Using PBEsol in Quantum ESPRESSO 7.5, we calculate the formation energy of 9 crystals of four elements one after another until one reaches -1.19 eV/atom within 0.04 eV/atom. For every candidate, the mean atomic mass is already known and appears in the following table.

| candidate | structure | mean atomic mass (u) |
|---|---|---|
| Pt3TeSe4S | Cm | 118 |
| Cs2Pd2PtSe4 | Fmmm | 110 |
| LaReBiSb | I4/mmm | 164 |
| Al6Ni3PtRh2 | Pmm2 | 62 |
| Ga4InAs2P3 | Cm | 64 |
| Mn2CdNi4Si | R-3m | 61 |
| Li2NbBiO6 | Amm2 | 41 |
| Zn2Cd2SO3 | P4/mmm | 54 |
| CdHg3TeS3 | P3m1 | 117 |

In earlier results for crystals of four elements, the formation energy is mostly higher where the mean atomic mass is higher. This guides which candidate we examine next.

Starting with LaReBiSb, we find a formation energy of -0.11 eV/atom.

The value exceeds the target, and we choose Ga4InAs2P3, whose mean atomic mass is lower at 64 u. It gives -0.32 eV/atom.

Being above the target, this points to a crystal with a lower mean atomic mass, and Li2NbBiO6, at 41 u, yields -1.69 eV/atom.

A linear estimate from the last two points suggests a mean atomic mass near 49 u. The closest remaining candidate is Zn2Cd2SO3, at 54 u, giving -0.89 eV/atom.

Search terminated without result. From the results so far and the search rule, the sought crystal should have a mean atomic mass between 41 u and 54 u. None of the untried candidates falls in this interval. Closest value obtained: -0.89 eV/atom, for Zn2Cd2SO3.